Among 12 crystals that contain lanthanum, we look for one whose density of states near the Fermi level is 0.11 states/eV per atom, to within 0.02 states/eV per atom. Each candidate is calculated in turn with SCAN, using VASP. A word on the structures: they were relaxed with PBEsol before the calculations reported here. The following table lists the known mean atomic mass of every candidate.

| candidate | structure | mean atomic mass (u) |
|---|---|---|
| LaHfN2 | P4/mmm | 86 |
| RbLaTi2S6 | P4/mmm | 51 |
| LaTl3 | Cu3Au type | 188 |
| LaYAu2Bi4 | P4mm | 182 |
| LiLaSnP2 | Pmmm | 65 |
| La2HfCoO6 | P4/mmm | 61 |
| LaMnZn2 | P4/mmm | 81 |
| LaV2PbO5 | P4/mmm | 59 |
| LiLaPbP2 | Pmmm | 83 |
| La2CuRhSb4 | P-4m2 | 116 |
| LaPd2Si | R-3m | 95 |
| LaCrAsS | P4/nmm | 74 |

Within crystals that contain lanthanum, earlier results show a higher mean atomic mass mostly paired with a higher density of states near the Fermi level, and this is what guides the choice here.

The first candidate is LiLaSnP2, whose density of states near the Fermi level comes out as 0.27 states/eV per atom. The result lies above the target. We therefore turn to a crystal with a lower mean atomic mass, namely RbLaTi2S6 (51 u), and obtain 0.13 states/eV per atom. This crystal is therefore the one we were looking for.